Which of 10 crystals of three elements has a band gap of 1.44 eV, within 0.10 eV? The band gap is calculated for one candidate at a time with PBEsol in SIESTA. The crystal structures were relaxed beforehand with a different method, PBE. The following table shows each candidate with its known mean atomic mass.

```
candidate         structure  mean atomic mass (u)
Zr3Si3N8                 R3                    34
LiAgF2               Pmn2_1                    38
ScAlO3     cubic perovskite                    24
GaAg2Sn               P-6m2                   101
Mg2Sn2As3               R3m                    73
La5YO9                   R3                    62
YScO3              P6_3/mmc                    36
Mn5Co3Pt2            P4/mmm                    84
LaSbTe               P4/nmm                   129
HfTi2Si2             I4/mmm                    66
```

Among crystals of three elements, a higher mean atomic mass mostly goes with a smaller band gap, as earlier results show. We use this to choose among the candidates.

Candidate 1 is Mn5Co3Pt2, with a calculated band gap of 0.00 eV.

The result is below the target. The next choice is a crystal with a lower mean atomic mass: LiAgF2, at 38 u. It gives 1.16 eV.

Linear estimate from the last two results: mean atomic mass about 27 u. The nearest remaining candidate, ScAlO3 at 24 u, gives 1.43 eV.

No further crystals need to be checked, because this result is within the tolerance. This crystal is the one that was looked for.